## Tuning the shortest interatomic distance of BN (zinc blende) by isotropic strain

At which isotropic strain does the shortest interatomic distance of BN (zinc blende) reach 1.561 Å, within 0.004 Å? Calculations with PBEsol in the unnamed code answer this. Runs are possible only at the following settings: -5.06, -4, -1.83 and 0 %.

The search starts at -5.06 %, with a result of 1.482 Å. The value so far is too low. Since stretching the lattice lengthens the bonds, the next run uses -1.83 %, which gives 1.533 Å. A linear estimate through the last two results gives about -0.1 %. Nearest available is 0 %: 1.561 Å. This is within the tolerance. The search is complete after three runs.